# Setting the electron affinity of ZnSe (wurtzite) by varying the thickness of a film with (10-10) faces

We search for the thickness of a film with (10-10) faces at which the electron affinity of ZnSe (wurtzite) equals 3.481 eV within 0.030 eV, using HSE06@PBE in GPAW. Before these calculations, all structures were relaxed with a different method, r2SCAN. Runs can only be done at 3.5, 6.9, 10.4 and 13.8 Å. Nothing in between is available.

We start at 10.4 Å and obtain 3.616 eV.

With the value too high and no trend from one run, the next calculation at 6.9 Å gives 3.492 eV.

That is close enough to the target of 3.481 eV, so the search stops here after two runs.